The aim is to find which of 12 crystals of space group Cm has a volume per atom of 25.569 Å³ within 0.600 Å³. Calculations with LDA in SIESTA treat the candidates one after the other. The following table gives the known mean atomic mass of each candidate.

```
candidate	mean atomic mass (u)
Ta5NbW6	175.1
Ga3InAs2P2	67.0
Si2Sn2SO7	36.5
BiSb2AsTe4S2	110.2
Al2Ga2SbN3	44.6
Al3InSbAs3	67.8
Zn3Cd3Te5S	100.3
Zn4TeS3	60.7
Ge3Sn3Te3Se2S	95.6
Al2Ga2PN3	33.3
Al2Ga2AsN3	38.8
AlIn5N6	57.1
```

We select candidates using earlier results for crystals of space group Cm, in which a higher mean atomic mass mostly accompanies a larger volume per atom. Our first calculation, for Al2Ga2AsN3, gives 13.217 Å³. The value falls short of the target. We therefore choose BiSb2AsTe4S2, whose mean atomic mass is higher at 110.2 u, and obtain 28.017 Å³. A linear estimate from the last two results places the target near a mean atomic mass of 98.4 u. The nearest remaining candidate, Zn3Cd3Te5S with 100.3 u, yields 28.714 Å³. Against expectation, the result for Zn3Cd3Te5S is further from the target, so the mean atomic mass gives only partial guidance. We keep searching. To bring the value down, we move to Al3InSbAs3, which has a lower mean atomic mass (67.8 u). Its result is 25.289 Å³. This crystal fulfils the criterion, which concludes the search.